# Locating the pressure at which Si7C (P3m1) reaches a target lattice parameter a

The question is which pressure brings the lattice parameter a of Si7C (P3m1) to 3.61 Å, within 0.01 Å. Calculations with MEAM in LAMMPS 22 Jul 2025 answer it. Runs are available only at 0, 1.5, 3 and 6 GPa.

Starting at 0 GPa, the calculation gives 3.64 Å.

The result so far is too high, and pressure usually shortens the lattice parameters. This points to 1.5 GPa, which gives 3.63 Å.

The step was in the right direction but too small. At 6 GPa, further along, the result is 3.58 Å.

From a straight line through the two latest results, the target is expected near 3.3 GPa. At 3 GPa, the nearest setting available, the result is 3.61 Å.

This meets the target of 3.61 Å within tolerance, so no further runs are needed.